### Screening crystals of space group Pm by transverse speed of sound

Using UPET 0.3.1 with PET-OMAD-S, we calculate the transverse speed of sound of 14 crystals of space group Pm, one at a time, looking for a value of 1.4 km/s within 0.1 km/s.

For each candidate the mean nearest-neighbour distance is known from earlier work, and the values are shown below.

| candidate | mean nearest-neighbour distance (Å) |
|---|---|
| AlGa4In3As8 | 2.4921 |
| ZrTi3Si2Ge2 | 2.5412 |
| ZrHf3Ti2N6 | 2.1766 |
| Ga5InAs4N2 | 2.1956 |
| Ga5InSb2As4 | 2.5021 |
| Li4Cd2GeSnS8 | 2.3545 |
| GaIn3SbAs3 | 2.5831 |
| HfV3Si4 | 2.4509 |
| Hg2Pb6Se5S3 | 2.7258 |
| Al2GaB5N8 | 1.6188 |
| ZrTiV2Si4 | 2.4592 |
| HfTiSi4N8 | 1.7673 |
| GaIn3SbN3 | 2.1574 |
| Zr7HfC2N6 | 2.2659 |

In earlier results for crystals of space group Pm, crystals with a larger mean nearest-neighbour distance have usually had a lower transverse speed of sound. The search makes use of this trend.

Our first candidate, Ga5InSb2As4, gives 2.3 km/s. The result is above the target, so we move to a crystal with a larger mean nearest-neighbour distance. We choose Hg2Pb6Se5S3 (2.7258 Å), which gives 1.4 km/s. As this falls within the tolerance, the search ends with this crystal, after two runs in total.